**Finding the biaxial strain in the (0001) plane at which Al3In2As2P3 (R3m) reaches a target volume per atom**

The question addressed is which biaxial strain in the (0001) plane gives Al3In2As2P3 (R3m) a volume per atom of 23.3 Å³ to within 0.1 Å³. The answer comes from a series of GFN1-xTB calculations in tblite 0.8.0. Calculations are limited to a fixed set of settings, namely 0, +0.8, +1.6 and +2.4 %.

The first run, at +1.6 %, gives 23.8 Å³.

The value obtained so far is too high. Because stretching a crystal usually gives it more volume, the search moves to 0 %, which gives 23.3 Å³.

With this, the target of 23.3 Å³ is met within the tolerance, and no further runs are needed.